### Choice of share of Al replaced by B for a required longitudinal speed of sound in AlN (wurtzite)

Task: find the share of Al replaced by B at which the longitudinal speed of sound of AlN (wurtzite) reaches 11.8 km/s, within 0.3 km/s. Calculations use PET-OMAD-S in UPET. The run grid is fixed at 0, 50, 75 and 100 %. Points between these settings cannot be run.

We begin at 100 % and get 15.5 km/s.

Too high on the first run, which used an end setting. The remaining settings all lie on one side. Next: 75 %. Result: 13.1 km/s.

A linear estimate puts the target near 61 %. The run at 50 %, the nearest available, gives 11.9 km/s.

This is within the tolerance. The search ends after three runs.